At which biaxial strain in the (010) plane does the minimum direct gap of Mg2ZnCdS4 (Pm) reach 3.009 eV, within 0.010 eV? We answer this with HSE06@PBE calculations in GPAW 26.7.0. The geometries rest on PBEsol, with which we relax each crystal before the calculations reported here. The setting must come from the list 0, +0.75, +1.5 and +2.25 %, as these are the only values at which a run is possible.

The search opens with a run at +2.25 %. It yields 2.921 eV. An extreme setting starts the search, and its result falls short of the target. This leaves candidates on one side only. Among them, +1.5 % comes next and gives 3.006 eV. This meets the target 3.009 eV within the tolerance and ends the search after two runs.